## Search among crystals of three elements for a target volume per atom

We set out to find which of 10 crystals of three elements has a volume per atom of 11.566 Å³, within 0.400 Å³, calculating the volume per atom with PBEsol in Quantum ESPRESSO for one candidate at a time.

We started from the known mean atomic mass of all candidates, given in the table below.

| candidate | mean atomic mass (u) |
|---|---|
| NbV5Pt2 (P-4m2) | 92.22 |
| LiNbO3 (P6_3) | 29.57 |
| Sc3BBi (Pm-3m) | 70.93 |
| AgBiO2 (R-3m) | 87.21 |
| RuWMo2 (Heusler) | 119.20 |
| HfNb3Se8 (Cmmm) | 90.75 |
| Mn2ZnAl (P4/mmm) | 50.56 |
| Co3PbN (Pm-3m) | 79.60 |
| VGaO4 (Cmcm) | 30.78 |
| ZnPtAs2 (R3m) | 102.58 |

Since earlier work on crystals of three elements found that a higher mean atomic mass usually accompanies a larger volume per atom, the candidates were chosen with this in mind.

We began with Mn2ZnAl and obtained a volume per atom of 12.721 Å³. This is too high, so we turned next to a crystal with a lower mean atomic mass, namely VGaO4, whose mean atomic mass is 30.78 u. It gave 11.494 Å³. That matches the target of 11.566 Å³, and the search was complete.